Which pressure brings the density of ScN (rock salt) to 4.629 g/cm³? We accept results within 0.006 g/cm³. Each run is done with ABINIT at the LDA level. Runs are only possible at 0, 1.5, 3 and 6 GPa.

The search begins at 0 GPa, with a result of 4.513 g/cm³. The last result is too low. The relevant physics is that pressure raises the density. 1.5 GPa lies on the side this suggests. Its result is 4.543 g/cm³. A linear estimate from the last two points puts the target near 5.8 GPa. We run 6 GPa, the closest setting. It gives 4.628 g/cm³. This matches 4.629 g/cm³ within the tolerance. No further runs are needed.